# Choice of a crystal with a prescribed band gap from crystals that contain selenium

The question here is which of 10 crystals that contain selenium has a band gap of 1.3 eV, within 0.1 eV. I calculated the band gap for one candidate at a time with GLLB-SC in GPAW. Before these calculations, I relaxed the crystal structures with PBEsol.

The following table gives the known mean atomic mass for every candidate.

```
candidate          mean atomic mass (u)
ZnCd2SeS2 (I-4m2)                 72.22
Ge5SnSe6 (Pm)                     79.64
Mg5CdSe6 (P3m1)                   58.98
Zn3CdSe4 (P-43m)                  78.05
HgPbSeS (P3m1)                   129.71
Ca4Sb2Se (P-6m2)                  68.97
Mg3PbTe2Se2 (Cm)                  86.66
Sb4Te3Se3 (C2)                   110.68
Cd2TeSe (Pmc2_1)                 107.85
Zn4CdSeS4 (R3m)                   58.11
```

Earlier results show a tendency among crystals that contain selenium: a higher mean atomic mass mostly goes with a smaller band gap. This served as a guide for the choice. I began with Sb4Te3Se3, which gave 0.4 eV. With the result too low, a lower mean atomic mass was called for, and Mg3PbTe2Se2 (86.66 u) came next, giving 3.0 eV. I estimated the required mean atomic mass at about 102.37 u with a straight line through the last two points. Cd2TeSe, at 107.85 u, was the closest match left and gave 1.3 eV. That places the crystal within the tolerance, and the search among the candidates ended there.